**Finding the pressure that gives SrF2 (fluorite) a target mean nearest-neighbour distance**

The goal is the pressure that brings the mean nearest-neighbour distance of SrF2 (fluorite) to 2.4678 Å, within 0.0040 Å. We calculate with PBE in CP2K. For this question, the data set offers runs at 0, 2, 4, 6 and 8 GPa and nowhere else.

A first run at 0 GPa returns 2.5517 Å.

So far the result is too high. Because pressure usually brings the atoms closer together, the next run uses 2 GPa and obtains 2.5268 Å.

A straight line through the two latest runs hits the target at roughly 6.7 GPa. At 6 GPa, the nearest available setting, the result is 2.4859 Å.

From a linear estimate through the last two points, the target lies near 7.8 GPa. We take 8 GPa, the nearest setting, and get 2.4685 Å.

This value falls within the tolerance of the target, so the search ends here after four runs.

Here, in chronological order, are all the runs covered above.

```
pressure (GPa)  mean nearest-neighbour distance (Å)
0                                            2.5517
2                                            2.5268
6                                            2.4859
8                                            2.4685
```